Which of 11 crystals of four elements has a density of 8.565 g/cm³, within 0.200 g/cm³? The density is calculated with r2SCAN in VASP, one candidate at a time.

For each candidate, the mean atomic mass is available in advance, as shown here.

| candidate | structure | mean atomic mass (u) |
|---|---|---|
| ZrSnPb2O6 | Fm-3m | 72.0 |
| TiV2RuO6 | R3 | 34.7 |
| CaGeH2O4 | I-42d | 22.3 |
| Al2B2SbP3 | Amm2 | 36.3 |
| Ti2VMoN2 | Imm2 | 45.1 |
| AlGaIn4N6 | Cm | 53.3 |
| BaSrRu2O6 | Imm2 | 52.3 |
| Ti2TaNbSi8 | Pm | 49.5 |
| Hf2TiCN2 | P-3m1 | 74.1 |
| Sn6Te2Se3S | C2/m | 103.0 |
| KScAg4O4 | I-4m2 | 58.0 |

Among crystals of four elements, previous calculations indicate that a higher mean atomic mass usually goes with a higher density. This trend informs which candidate to examine next.

The first candidate is AlGaIn4N6, whose density comes out as 6.397 g/cm³.

The result falls short of the target, and the search turns to a higher mean atomic mass. The choice is Hf2TiCN2, at 74.1 u, which yields 11.002 g/cm³.

The target should lie near a mean atomic mass of 63.1 u, by a straight line through the last two results. KScAg4O4 has 58.0 u, the nearest value left. The calculation gives 6.218 g/cm³.

A linear estimate from the last two results gives a mean atomic mass of about 65.9 u. ZrSnPb2O6 is nearest among those left. Its mean atomic mass is 72.0 u, and it gives 8.556 g/cm³.

This crystal is therefore the one sought, and the search ends here.